### Reaching a target ionisation energy in GaInBiAs (R3m) by varying the thickness of a film with (11-20) faces

We want the thickness of a film with (11-20) faces at which GaInBiAs (R3m) has an ionisation energy of 4.304 eV. A deviation of up to 0.010 eV is acceptable. The calculations use PBEsol in GPAW with local orbitals. Only the settings 4.4, 6.6, 8.8 and 11 Å are open to us.

We begin at 4.4 Å. The result is 4.606 eV. The first run used an extreme setting. Its value is too high. Only settings on one side remain. The next run uses 6.6 Å. It gives 4.397 eV. The last step helped but fell short. Going on to 11 Å gives 4.311 eV. The result is close enough to 4.304 eV. The search is complete after three runs.